# Screening crystals of four elements for a target mean nearest-neighbour distance

Calculations with PET-OMat-S in UPET 0.3.1, done for one candidate at a time, are used to find which of 14 crystals of four elements has a mean nearest-neighbour distance of 2.1919 Å, within 0.0300 Å. Already available for all candidates is the mean atomic mass, listed here.

```
candidate    structure  mean atomic mass (u)
BaTiInSi2         Cmmm                 71.24
AlGa2In5Te8         C2                110.08
Ba2WPbO6          I4/m                 76.17
Sc2AlIn3N6        P2/m                 45.45
AlGaAsN            R3m                 46.41
YTaP2Cl2          R-3m                 67.12
Li2PH2Cl            Pm                 13.72
Ti3Nb2MoN6      P4/mmm                 42.45
V2CrWN2           P4mm                 60.96
Zr2HfCN2            C2                 66.83
SrCaLi2H6       P4/mmm                 14.76
V3Ga2Co3N2       P-4m2                 49.71
Ba2TaSbS6          R-3                 76.97
CoAgPdSn            Pm                 97.98
```

Among crystals of four elements, a higher mean atomic mass has mostly gone with a larger mean nearest-neighbour distance in earlier results, and the search uses this as a guide.

For V3Ga2Co3N2, the first candidate, the result is 2.0651 Å. With the value below the target, V2CrWN2 is tried next for its higher mean atomic mass of 60.96 u. The result is 2.0301 Å. The result for V2CrWN2 moved away from the target, against the rule of thumb, so the mean atomic mass is not all that counts. The search continues. For Ba2WPbO6, chosen for its higher mean atomic mass of 76.17 u after a result that was too low, the calculation gives 2.1777 Å. With this crystal found, the search is complete after three runs.